UPET calculations with PET-MAD-S 1.6+D3(BJ) guide the search. The target is a mean nearest-neighbour distance of 2.3859 Å for W2MoS6 (P3m1), within 0.0020 Å. We vary the biaxial strain in the (0001) plane. Only a fixed set of settings is available: -3, -1.5, 0, +1.5 and +3 %.

The first run, at 0 %, gives 2.4064 Å.

Physics points the way here: stretching a crystal usually moves its atoms apart. With the value too high, we pick -1.5 %. The result is 2.3946 Å.

A straight line through the last two runs reaches the target at about -2.6 %. The nearest available setting is -3 %. It gives 2.3849 Å.

This is close enough. We end the search here.